For NbP (I4_1md), the share of Nb replaced by Ta is varied until the shear modulus comes to 125.12 GPa within 0.70 GPa. Runs use VASP with PBEsol. Calculations can be run at 0, 25, 50, 75 and 100 % and at no other settings.

At 0 %, the first calculation gives 118.09 GPa. The value from the first run, made at an end of the range, is too low. The settings left all lie on one side. The next run uses 50 % and yields 123.06 GPa. The last two runs give a linear estimate of about 71 %, so the next run is at 75 %, the nearest available setting. It gives 125.41 GPa. The result lies within the tolerance of the target, and the search stops after three runs.

The following table gives every run in order of execution.

```
share replaced (%)  shear modulus (GPa)
0                                118.09
50                               123.06
75                               125.41
```